# Strain along [110] under uniaxial stress required for a target mean nearest-neighbour distance of BP (zinc blende)

Target: a mean nearest-neighbour distance of 1.9630 Å for BP (zinc blende), within 0.0004 Å, set by strain along [110] under uniaxial stress. Runs use CHGNet 0.3.0 in the chgnet package. Settings other than -3, -2, -1 and 0 % are not available.

First run: 0 %, with 1.9664 Å.

So far the value is too high, and stretching a crystal usually moves its atoms apart. This points to -2 %, which gives 1.9604 Å.

The last two runs, joined by a straight line, reach the target at about -1.1 %. The run at -1 %, the nearest setting, yields 1.9633 Å.

The result is within the tolerance, so the search stops here, after three runs.

The following table collects each run described, in chronological order.

| strain (%) | mean nearest-neighbour distance (Å) |
|---|---|
| 0 | 1.9664 |
| -2 | 1.9604 |
| -1 | 1.9633 |